### Finding the biaxial strain in the (010) plane that gives Ga3AlN4 (Cm) the wanted mean nearest-neighbour distance

The question is at which biaxial strain in the (010) plane the mean nearest-neighbour distance of Ga3AlN4 (Cm) comes to 1.9098 Å, within 0.0010 Å. It is settled by SevenNet-l3i5 calculations run in SevenNet. Possible settings: -3, -2, -1 and 0 % only.

The first run, at 0 %, gives 1.9354 Å. Next run: -2 %, chosen because the value is too high and stretching a crystal usually moves its atoms apart. It gives 1.9181 Å. By a straight line through the last two points, the target lies at about -3.0 %. The run at -3 %, the closest setting available, gives 1.9105 Å. Target reached within the tolerance after three runs, so no further runs are needed.